### Finding the biaxial strain in the plane normal to [001] that gives Te (P3_121) the wanted minimum direct gap

Using r2SCAN in the unnamed code, I search for the biaxial strain in the plane normal to [001] at which the minimum direct gap of Te (P3_121) equals 0.73 eV, within 0.03 eV. I can only run the calculation at the following settings: -2.56, -2.35, 0, +0.17, +1.64, +3.38, +3.71 and +3.84 %.

At +3.84 % the calculation gives 0.95 eV. Since I began at an extreme setting and the value was too high, every remaining candidate lies on one side of it. I therefore move to +1.64 % and obtain 0.75 eV. This is within the tolerance, so the search ends here.